## Candidates from crystals that contain phosphorus with a target band gap

To find which of 9 crystals that contain phosphorus reaches a band gap of 1.77 eV within 0.05 eV, the band gap is calculated for one candidate after another with G0W0@PBEsol in VASP 6.6.1. Geometries were taken from a prior relaxation with PBEsol.

The mean atomic mass of each candidate is already known and is listed below.

| candidate | structure | mean atomic mass (u) |
|---|---|---|
| AlGa2As2P | I-4m2 | 57.9 |
| Al2In2SbAsP2 | Pm | 67.8 |
| In4AsP3 | Amm2 | 78.4 |
| NaCaP | P-62m | 31.3 |
| Ga4AsP3 | P-43m | 55.8 |
| Al4SbAs2P | R3m | 51.3 |
| AlInP2 | P3m1 | 50.9 |
| B3PN2 | I-4m2 | 15.2 |
| GaInBP3 | P3m1 | 48.0 |

For crystals that contain phosphorus, previous results link a higher mean atomic mass to a smaller band gap in most cases, which informs the next choice.

For In4AsP3, the first candidate, the band gap comes out as 0.81 eV. Since the value is below the target, a candidate with a lower mean atomic mass follows: AlInP2, at 50.9 u. Result: 2.07 eV. A linear estimate from the last two results gives a mean atomic mass of about 57.4 u. The closest remaining candidate is AlGa2As2P (57.9 u), which yields 1.92 eV. From the last two points, a linear estimate points to a mean atomic mass of roughly 64.9 u. Al2In2SbAsP2, with 67.8 u, is the nearest candidate left. Its result is 0.96 eV. The search stops here with no match. For the mean atomic mass, the results so far and the search rule give a range of 57.9 u to 67.8 u, which contains no untried candidate. In total, four runs were made, and the closest was AlGa2As2P with 1.92 eV.